**Picking from crystals that contain hafnium by minimum direct gap**

13 crystals that contain hafnium. Looking for a minimum direct gap of 1.00 eV (within 0.20 eV). One calculation per candidate, PBEsol in Quantum ESPRESSO.

Below is the formation energy for every candidate, taken from earlier calculations.

| candidate | formation energy (eV/atom) |
|---|---|
| HfSiO4 (R-3m) | -2.584 |
| BaSrHf2O6 (Cmmm) | -3.467 |
| Zr3HfSe8 (C2/c) | -1.207 |
| HfO2 (P4_2/nmc) | -3.588 |
| ZrHfPb2O6 (P4/mmm) | -2.554 |
| Ca2HfO4 (I4/mmm) | -3.223 |
| HfMoO5 (I4mm) | -2.485 |
| HfTiS4 (P-4m2) | -1.202 |
| SrSc2HfO6 (P4/mmm) | -2.971 |
| ZrHfO4 (Cm) | -3.514 |
| Sr2ZrHfO6 (P4mm) | -3.399 |
| Zr2HfSiO8 (I-4) | -3.379 |
| BaHfTe3 (Pnma) | -1.156 |

We pick using a trend seen before in crystals that contain hafnium. Those with a higher formation energy mostly have a smaller minimum direct gap. The trend is not assumed beyond crystals that contain hafnium.

First candidate: Sr2ZrHfO6. Minimum direct gap: 3.75 eV. Over target, so higher formation energy next. Candidate HfMoO5, formation energy -2.485 eV/atom. Result: 0.95 eV. The crystal we looked for is found. The search ends.